One of 11 films with (110) faces that contain ruthenium with a maximum atomic spin moment of 1.18 μB, within a tolerance of 0.07 μB, is sought. The candidates are calculated in turn with PBEsol, using the unnamed plane-wave code.

From earlier calculations, the density of states near the Fermi level is known for each of the candidates. The table below gives these values.

| candidate | crystal structure | film | DOS within 0.2 eV of the Fermi level (states/eV per atom) |
|---|---|---|---|
| Fe2NiRu(110) | P4/mmm | 6.3 Å | 1.54 |
| CoNiPtRu(110) | P4mm | 7.4 Å | 1.51 |
| Al6Co4Ni5Ru5(110) | – | 10 Å, Co at the surface | 0.93 |
| CoRu2Sn(110) | Heusler | 6.5 Å | 1.65 |
| Ta10CoRuMo8(110) | – | 9 Å, Ru at the surface | 0.80 |
| Ni5Pd3Ru2(110) | – | 9 Å, Ru at the surface | 1.41 |
| Al6Ni5Cu4Ru5(110) | – | 10 Å, Cu at the surface | 0.79 |
| V3CoRu2(110) | – | 13 Å, Co at the surface | 1.44 |
| FeRu2Pb(110) | Heusler | 4.4 Å | 1.48 |
| CoRu(110) | P4/mmm | 10.8 Å | 1.60 |
| Ta2CoRu(110) | P4/mmm | 6.4 Å | 0.82 |

Earlier results for films with (110) faces that contain ruthenium show that those with a higher density of states near the Fermi level mostly have a larger maximum atomic spin moment. This is used to guide the choice of candidates.

A value of 1.72 μB results for Al6Co4Ni5Ru5(110), the first candidate.

Since the value exceeds the target, a candidate with a lower density of states near the Fermi level is chosen, namely Al6Ni5Cu4Ru5(110) (0.79 states/eV per atom). The calculation yields 0.12 μB.

A straight line through the last two points meets the target at a density of states near the Fermi level of about 0.88 states/eV per atom. The candidate nearest to this among those left is Ta2CoRu(110) (0.82 states/eV per atom), which gives 1.00 μB.

The search closes without a crystal being identified. From the values computed so far and from the guiding rule, a density of states near the Fermi level between 0.82 states/eV per atom and 0.93 states/eV per atom is indicated for the sought crystal. No candidate that remains untried lies within this range. The nearest value, 1.00 μB, was found for Ta2CoRu(110).